The aim of this part of the work was to locate the strain along [010] under uniaxial stress for which the density of CoCuSiGe (Pmc2_1) equals 7.17 g/cm³ within a tolerance of 0.01 g/cm³. The calculations were carried out with PBEsol in GPAW 26.7.0. Since runs are possible only at -2.4, -1.2, 0, +1.2 and +2.4 %, the answer is restricted to these values.

The first calculation, at +2.4 %, gives 7.10 g/cm³. It is known that stretching a crystal usually lowers its density. As the current result was too low, this pointed to +1.2 % as the next setting, and the run there gave 7.14 g/cm³. From a linear estimate through the previous two runs, the target should lie at about +0.3 %. The closest setting that can be used is 0 %, and it gives 7.17 g/cm³. This is close enough to the target of 7.17 g/cm³ to fall within the tolerance, which ended the search.

The runs described above are summarized in the following table in the sequence in which they were made.

| strain (%) | density (g/cm³) |
|---|---|
| 2.4 | 7.10 |
| 1.2 | 7.14 |
| 0 | 7.17 |